### Volume per atom of AlIn2N3 (I-4m2) versus strain along [001] under uniaxial stress: search for a target value

The aim is to find the strain along [001] under uniaxial stress at which the volume per atom of AlIn2N3 (I-4m2) reaches 14.126 Å³, within 0.009 Å³. Calculations with PET-OMat-S in UPET are used. Only the settings 0, +1.2, +2.4 and +3.6 % are accessible to the calculations.

Starting at 0 %, the result is 14.053 Å³. The value so far is too low. Since stretching a crystal usually gives it more volume, the next setting is +2.4 %, which gives 14.146 Å³. Since the target falls between the runs at 0 % and +2.4 %, the next run is at +1.2 %, giving 14.100 Å³. The target of 14.126 Å³ lies between the results for +1.2 % and +2.4 %, which are neighbouring settings, yet neither result is within tolerance. The search ends without a match. The nearest result, 14.146 Å³, comes from +2.4 %. Linear interpolation places the target at about +1.9 %.